**Crystals of space group Cm: screening by estimated Vickers hardness**

Search among 10 crystals of space group Cm for one with an estimated Vickers hardness of 10.61 GPa, with a tolerance of 0.50 GPa. The estimated Vickers hardness of each candidate is calculated in turn, with PBEsol in VASP. Previous calculations give these bulk moduli for the candidates.

| candidate | bulk modulus (GPa) |
|---|---|
| Ga3In2As5 | 63 |
| GaAl3N4 | 199 |
| Ga4Sb2AsP | 62 |
| AlGaIn4N6 | 154 |
| Al2Ga3Sb4As | 56 |
| Al2GaAsP2 | 81 |
| Al2InSbP2 | 68 |
| AlGa2As2P | 75 |
| Ga3AlN4 | 192 |
| Al2AsP | 79 |

Within crystals of space group Cm, earlier results mostly pair a higher bulk modulus with a higher estimated Vickers hardness. The selection follows this.

Starting with Ga3AlN4, the result is 16.65 GPa.

Above target, so the next pick is AlGaIn4N6, whose bulk modulus, 154 GPa, is lower. Result: 10.66 GPa.

That matches the target within tolerance, and the search ends with this crystal.